We sought the biaxial strain in the (0001) plane at which the elastic constant C11 of Al2GaN3 (P3m1) reaches 405 GPa, within 3 GPa, using PBEsol calculations in Quantum ESPRESSO 7.5. Runs can be carried out only at -3, -2, -1 and 0 %, with no intermediate settings.

The first run, at 0 %, gives 388 GPa. With the first run placed at one end of the range of settings and its result too low, all remaining candidates lie on a single side. Among them, -2 % comes next, and it gives 426 GPa. The linear estimate based on the last two runs is about -0.9 %, and the closest setting that can be used, -1 %, gives 407 GPa. Since this is within the tolerance, the search is complete after three runs.

The following table gathers the complete set of runs from the preceding discussion, ordered as they were made.

```
strain (%),C11 (GPa)
0,388
-2,426
-1,407
```